### A search over biaxial strain in the (0001) plane for a target minimum direct gap of WMoSe2S2 (P3m1)

We want to find the biaxial strain in the (0001) plane at which the minimum direct gap of WMoSe2S2 (P3m1) reaches 0.937 eV, within 0.020 eV. To answer this, we run calculations with r2SCAN+rVV10 in the unnamed code. For this question, the available settings are -2, -1, 0 and +1 %, and we cannot compute any values in between.

We start at -1 % and obtain 1.162 eV.

Because the result is too high and one run gives no direction, we add a run at +1 %, which yields 0.947 eV. This meets the target of 0.937 eV within the tolerance, and the search finishes after two runs.